At which biaxial strain in the (001) plane does the minimum direct gap of BaSrTi2O6 (P4mm) reach 2.39 eV, within 0.03 eV? Runs with PBEsol in VASP 6.6.1 answer this. The available settings are -1.5, 0, +1.5 and +3 %. No other setting can be run.

First, 0 %: the run gives 2.21 eV. The value is too low. One run gives no direction, so the next run is at +3 %, giving 1.90 eV.

A straight line through the last two runs reaches the target at about -1.7 %. The nearest available setting, -1.5 %, gives 2.40 eV. This is within the tolerance. The search is complete after three runs.